The aim is to set the pressure so that NaCl (rock salt) reaches a lattice thermal conductivity at 300 K of 10.2 W/(m K), to within 0.7 W/(m K). Calculations with PET-MAD-S 1.6 in UPET are used for this. Calculations can be run at 0, 2, 4, 6 and 8 GPa, and at no other setting.

We start at 0 GPa. The result is 5.3 W/(m K). The first setting was the outermost one available. Its value was too low. So the remaining choices all lie on one side. We try 2 GPa next and obtain 8.1 W/(m K). On a straight line through the last two results, the target lies at about 3.5 GPa. At 4 GPa, the nearest available setting, we get 11.4 W/(m K). No setting meets the target. The settings 2 GPa and 4 GPa are neighbours, and 10.2 W/(m K) falls between their results. Both miss the tolerance. The nearer is 4 GPa, with 11.4 W/(m K). Linear interpolation puts the target at roughly 3.3 GPa.